The aim is to find the pressure at which the volume per atom of Si (Cmcm) equals 20.6 Å³, within a tolerance of 0.1 Å³. The calculations use spline MEAM in LAMMPS. The set of settings at which calculations were possible is limited to 0, 2, 4 and 6 GPa.

The search begins at 0 GPa, where the value obtained is 21.0 Å³. At this stage the result is too high. It is known that pressure lowers the volume per atom, and the search therefore moves to 4 GPa. This setting gives 20.2 Å³. The last two results, joined by a straight line, indicate a setting of about 2.0 GPa. The next run uses the closest available value, 2 GPa, and gives 20.6 Å³. This lies within the tolerance around the target of 20.6 Å³, and the search ends after three runs.